At which share of Co replaced by Pt does the transverse speed of sound of Ti3Co3Si2Ge (P-62m) reach 2.966 km/s, within 0.060 km/s? Calculations with PET-OMat-S in UPET answer this. For this question the available settings are 0, 33.3, 66.7 and 100 %, and the answer must be drawn from among them.

The first run, at 33.3 %, gives 3.259 km/s. This is too high, and a single run does not tell us in which direction to move, so a second run is made at 66.7 %. It gives 2.941 km/s. The result meets the target of 2.966 km/s within the tolerance, which ends the search after two runs. For completeness, interpolation between the runs gives about 64.1 % for exactly 2.966 km/s.